## Screening films that contain aluminium for a target ionisation energy

Which of 13 films that contain aluminium has an ionisation energy of 5.51 eV, give or take 0.05 eV? To answer this, we calculate the ionisation energy of one candidate after another, using LDA in VASP. The structures entering these calculations come from an earlier relaxation with PBEsol. For every candidate the band gap is known from earlier calculations, and the table below summarises these values.

\begin{tabular}{lrrr}
\hline
candidate & crystal structure & film & band gap (eV) \\
\hline
Al2S3(0001) & R-3c & 5.4 Å & 1.9 \\
LiAlO2(001) & P4\_12\_12 & 14.1 Å & 3.9 \\
AlIn2As3(010) & Imm2 & 18.9 Å & 0.7 \\
Al4GaAs5(100) & Imm2 & 8.0 Å & 1.1 \\
Al3GaIn2N6(10-10) & – & 9 Å, In at the surface & 1.2 \\
ScAlCu2O4(010) & C2/m & 7.6 Å & 2.0 \\
AlGaSbAs(11-20) & P3m1 & 4.2 Å & 1.5 \\
La2AlGaO6(100) & I4/m & 10.8 Å & 3.2 \\
Al6As5P(010) & Cm & 18.0 Å & 0.9 \\
Al3As2P(100) & I-4m2 & 7.9 Å & 1.1 \\
Al2In3As5(100) & Imm2 & 6.3 Å & 0.4 \\
AlPS4(100) & I-4 & 5.5 Å & 2.7 \\
Al2GaIn2As5(010) & Cm & 8.3 Å & 1.1 \\
\hline
\end{tabular}

We can guide the search with a trend seen in earlier results for films that contain aluminium: where the band gap is larger, the ionisation energy is mostly higher as well. The calculation for Al2GaIn2As5(010), our first candidate, yields 5.32 eV. Because the value is below the target, we look for a larger band gap and take AlGaSbAs(11-20) (1.5 eV). Its result is 5.61 eV. A straight line through the last two results puts the target at a band gap of about 1.4 eV. Of the candidates left, Al3GaIn2N6(10-10) is closest, at 1.2 eV. It gives 5.51 eV. This is the crystal we wanted, found after three runs.